For CaMg3H8 (Immm), which pressure gives a change in volume per atom of −8.151 %, within 0.400 %? Each run is a PBE+D3(BJ) calculation in SIESTA 5.4.2. The calculations can be done at 1.5, 3, 4.5 and 6 GPa and at no other setting.

A first calculation at 6 GPa yields −10.464 %. A value that is too low at an end setting leaves one direction open. The search takes that direction. 3 GPa gives −5.855 %.

A straight line through the last two runs reaches the target at about 4.5 GPa. The nearest available setting is 4.5 GPa. It gives −8.297 %. That meets the tolerance, and the search stops after three runs.

All runs are collected below. They appear in the order in which they were made.

| pressure (GPa) | change in volume (%) |
|---|---|
| 6 | −10.464 |
| 3 | −5.855 |
| 4.5 | −8.297 |